The task in this exercise is to find the biaxial strain in the (100) plane that brings the volume per atom of HgCdTe2 (P-4m2) to 35.02 Å³, to within 0.08 Å³, using PBEsol as implemented in VASP 6.6.1. Calculations are available only at the following settings: -1, 0, +1 and +2 %.

To start, we try 0 %, which gives 34.44 Å³. Recall that stretching a crystal usually gives it more volume. The value so far being too low, the next run takes +1 %, and the result is 34.79 Å³. Drawing a straight line through the last two points gives an estimate of about +1.7 %. We run the nearest setting, +2 %, and get 35.17 Å³. Between the neighbouring settings +1 % and +2 % lies the target, 35.02 Å³, but neither result is within the tolerance. The search therefore ends without a match. The closest is +2 %, giving 35.17 Å³. Interpolating in a straight line gives about +1.6 %.